Reaching a target density in SrTi2SnS6 (P4/mmm) by varying the pressure

The task is to find the pressure that brings the density of SrTi2SnS6 (P4/mmm) to 3.92 g/cm³, within 0.01 g/cm³. Each run is a MACE-MPA-0 calculation in MACE 0.3.16. Runs are available only at 0, 2, 4 and 6 GPa.

At 4 GPa, the first run yields 4.01 g/cm³.

So far the value is too high. We know that pressure raises the density. The search therefore moves to 2 GPa. The result is 3.92 g/cm³. That result is close enough to the target of 3.92 g/cm³. The search stops here.